The strain along [0001] under uniaxial stress at which the minimum direct gap of Sc2AlBiO6 (R3) equals 2.567 eV, to within 0.010 eV, is found by calculations in GPAW with revPBE. Before these calculations, the structures were relaxed with PBEsol. Admissible settings: -2, -1, 0, +1 and +2 %. No intermediate values can be computed.

The first run, at 0 %, gives 2.613 eV. The value lies above the target. With only one run, the direction is unknown, so +2 % is tried next. It yields 2.715 eV.

Fitting a straight line to the last two runs gives roughly -0.9 %. The closest setting is -1 %, where the value is 2.562 eV. The result lies within the tolerance, and the search stops here, after three runs.

The runs described above are listed below in the order in which they were made.

\begin{tabular}{lr}
\hline
strain (\%) & minimum direct gap (eV) \\
\hline
0 & 2.613 \\
2 & 2.715 \\
-1 & 2.562 \\
\hline
\end{tabular}